The question considered here is which biaxial strain in the (0001) plane gives Si3Ge3N8 (P-6) a band gap of 2.7 eV, to within 0.1 eV. It is answered with PBE calculations carried out in Quantum ESPRESSO 7.5. The crystal structures had been relaxed beforehand with PBEsol. The set of settings at which calculations were possible is limited to -1.2, 0, +1.2 and +2.4 %.

At 0 %, the initial run yields 3.3 eV. This value is too high. Since a single run does not indicate in which direction to proceed, a second calculation is made at +1.2 %, which yields 3.0 eV.

The last two results, joined by a straight line, indicate a setting of about +2.4 %. The next run uses the closest available value, +2.4 %, and gives 2.7 eV. The result is therefore within the tolerance, and the search concludes.